Selecting from crystals of space group Pmm2 that contain tantalum by formation energy

We search among 9 crystals of space group Pmm2 that contain tantalum for one with a formation energy of 0.42 eV/atom within 0.06 eV/atom, computing one candidate at a time with PBEsol in GPAW 26.7.0.

The following table gives the mean nearest-neighbour distance of the candidates, as obtained in earlier calculations.

```
candidate    mean nearest-neighbour distance (Å)
Zr2TaNbN4                                  2.208
ZrTaSiGe                                   2.653
TaNbC2                                     2.253
TiTaC2                                     2.222
TaNb2VAs2P2                                2.497
Ta2O5                                      1.935
TiTaSi2                                    2.587
TiTaGe2                                    2.706
Li2ScTa                                    2.750
```

The choice follows a trend seen in earlier results for crystals of space group Pmm2 that contain tantalum. Those with a larger mean nearest-neighbour distance mostly also have a higher formation energy.

The first candidate is Ta2O5, and its formation energy comes out as -2.82 eV/atom.

To raise the result, we pick Li2ScTa, whose mean nearest-neighbour distance is larger at 2.750 Å. The calculation gives 0.39 eV/atom.

That is within the tolerance, so the search has found its crystal.